Biaxial strain in its plane and the maximum zone-centre phonon frequency without LO shift of BiSbTe3 (single layer)

The task is to find the biaxial strain in its plane that brings the maximum zone-centre phonon frequency without LO shift of BiSbTe3 (single layer) to 169.5 cm⁻¹. A deviation of up to 0.7 cm⁻¹ is accepted. We use PET-OMAD-S in UPET. The available settings are 0, +0.8, +1.6 and +3.2 %. No others can be used.

First, a run at 0 %. It gives 171.1 cm⁻¹. The search started from an extreme setting. That run gave a value that was too high. All remaining settings therefore lie on one side. The next choice was +1.6 %, which gave 164.2 cm⁻¹. The runs at 0 % and +1.6 % bracket the target. So we try +0.8 %, which lies between them. The result is 167.7 cm⁻¹. Between the neighbouring settings 0 % and +0.8 %, the result passes the target of 169.5 cm⁻¹. Neither result is within the tolerance. The closest value is 171.1 cm⁻¹, from 0 %. A straight line between the two points meets the target at about +0.38 %.

All runs described above are listed here in order.

<table>
<tr><th>strain (%)</th><th>max. phonon at Γ, no LO shift (cm⁻¹)</th></tr>
<tr><td>0</td><td>171.1</td></tr>
<tr><td>1.6</td><td>164.2</td></tr>
<tr><td>0.8</td><td>167.7</td></tr>
</table>